Task: find the strain along [1-100] under uniaxial stress that gave ZnCdO2 (P3m1) a transverse strain of 0.167 %, to within 0.040 %. The calculations were done with r2SCAN in VASP. The available settings were -1, -0.5, +0.5 and +1 %, and no calculations were made between or beyond them.

We began at +1 % and obtained -0.367 %. At this stage the value was too low. It is known that a crystal that is stretched in one direction usually shrinks across it. The search therefore continued with +0.5 %, and the result was -0.182 %. The linear estimate from the last two runs was about -0.44 %. The closest setting available was -0.5 %, and it gave 0.186 %. The result was close enough to 0.167 %, within the tolerance, and the search stopped here.